Which biaxial strain in the (001) plane brings the in-plane stress of YScV2O8 (I-4) to 3.348 GPa, give or take 0.400 GPa? Runs with PET-MAD-S 1.6 in UPET settle it. The available runs cover -1.5, -0.75, +0.75 and +1.5 % and nothing in between.

Starting from +1.5 %, the calculation gives 4.125 GPa. It is known that more stretching needs more tensile stress. With the current value too high, the search moves to -0.75 % and obtains -2.261 GPa. Between -0.75 % and +1.5 % the value should pass the target, so +0.75 % is the next choice. The result is 2.130 GPa. None of the settings works. The target of 3.348 GPa lies between the values from +0.75 % and +1.5 %, adjacent settings that both fall outside the tolerance. Of these, +1.5 % is closer, with 4.125 GPa. Interpolating linearly, the target corresponds to about +1.21 %.